The question is which share of Ga replaced by In gives GaAlN2 (Cm) a mean nearest-neighbour distance of 1.953 Å, with a tolerance of 0.003 Å. PBE calculations in VASP settle it. Runs are restricted to 0, 33.3, 66.7 and 100 %, and the search is confined to these settings.

The search begins at 0 %, with a result of 1.917 Å. The search began at the limit of the available settings, and the result there was too low. With only one direction left open, the next run took 33.3 % and returned 1.930 Å.

A straight line through the last two runs reaches the target at about 92 %. The nearest available setting, 100 %, gives 1.970 Å. Drawing a straight line through the last two results puts the target near 72 %. The run at 66.7 %, the nearest setting, gives 1.955 Å. That result is within the tolerance, and the search stops after four runs.